At which strain along [1-100] under uniaxial stress does the transverse strain of ZnS (wurtzite) reach -0.830 %, within 0.100 %? We answer this with Stillinger-Weber calculations in LAMMPS 22 Jul 2025. Keep in mind that runs can be done at -3, -1.5, +1.5 and +3 % and nowhere in between.

A first run at -3 % gives 1.270 %. So far the result is too high. We know that a crystal that is stretched in one direction usually shrinks across it, so we move to -1.5 % and get 0.599 %.

A linear estimate from the last two runs points to about +1.7 %, so we run at +1.5 %, the closest setting, and get -0.514 %. From the last two runs, a linear estimate puts the target at about +2.4 %. At +3 %, the nearest available setting, the result is -1.015 %. Here the search ends without a match. The results for +1.5 % and +3 % bracket -0.830 %, but neither is close enough. The best available is +3 %, giving -1.015 %. Straight-line interpolation puts the target at about +2.4 %.